From 10 crystals that contain palladium, a crystal with a Fermi velocity of 6.20 ×10⁵ m/s, within 0.10 ×10⁵ m/s, is to be found. Candidates are calculated singly with PBEsol in GPAW.

Values of volume per atom already calculated for the candidates are collected in the following table.

\begin{tabular}{lr}
\hline
candidate & volume per atom (Å³) \\
\hline
HgPd (P4/mmm) & 17.06 \\
PdTeSe (P3m1) & 21.29 \\
CuPd (R-3m) & 13.19 \\
BePd (CsCl type) & 11.02 \\
MnNiPdGe (F-43m) & 13.15 \\
FePdPt2 (P4/mmm) & 14.29 \\
PdPt (R-3m) & 14.77 \\
PdRhO2 (R-3m) & 11.97 \\
InPd2Ge (C222) & 16.93 \\
CuPd2Sn (P-6m2) & 17.62 \\
\hline
\end{tabular}

Among crystals that contain palladium, a larger volume per atom has mostly been found together with a higher Fermi velocity in earlier calculations, and the search is guided accordingly.

The first candidate is HgPd, with a Fermi velocity of 9.97 ×10⁵ m/s. The result is too high. PdRhO2, whose volume per atom is smaller at 11.97 Å³, follows and gives 5.02 ×10⁵ m/s. A linear estimate from the last two results places the target near a volume per atom of 13.18 Å³. The closest remaining candidate, CuPd at 13.19 Å³, yields 6.23 ×10⁵ m/s. This crystal is therefore the one that was sought, and the search ends.